### Searching sheets that contain tellurium for a wanted ionisation energy

This section looks for a crystal among 9 sheets that contain tellurium whose ionisation energy is 5.7 eV, give or take 0.1 eV. Candidates are calculated one by one with PBEsol+D3(BJ) in GPAW. We used crystal structures relaxed earlier with PBE+D3(BJ).

The table below summarizes what earlier calculations give for the band gap of each candidate.

| candidate | form | band gap (eV) |
|---|---|---|
| TeO2 | single layer | 2.482 |
| Bi2TeSe2 | single layer | 1.134 |
| InTe | single layer | 1.561 |
| Sb2Te3 | single layer | 0.785 |
| BiSb3Te5Se | 2 layers | 0.383 |
| Sb2Te2Se | 3 layers | 0.221 |
| Bi2Sb4Te6Se3 | single layer | 0.788 |
| GaTe | single layer | 1.506 |
| Sb2Te2O | 2 layers | 0.406 |

The choice is guided by earlier results for sheets that contain tellurium: those whose band gap is larger mostly have an ionisation energy that is higher. Starting with Bi2Sb4Te6Se3, the calculation gives 5.0 eV. With the result below the target, we try InTe, whose band gap of 1.561 eV is larger. Its result is 5.5 eV. The value falls short, so we move to TeO2, with a larger band gap of 2.482 eV, and obtain 5.6 eV. It therefore matches the target of 5.7 eV, and the search is complete.